**Adjusting the pressure to obtain a chosen change in volume per atom for V3Si (Pm-3n)**

At which pressure does the change in volume per atom of V3Si (Pm-3n) come to -3.2 %, within 0.2 %? This is determined here by calculations with PET-OMat-S, carried out in UPET. Runs can be performed at 3, 6, 9 and 12 GPa, and at no settings in between.

A first calculation at 9 GPa returns -4.5 %. The value is below the target. Since one run alone does not indicate the direction, a second calculation follows at 6 GPa, yielding -3.1 %. This is within the tolerance of the target, so the search ends here. Between the runs, the value would equal -3.2 % exactly at roughly 6.21 GPa, by interpolation.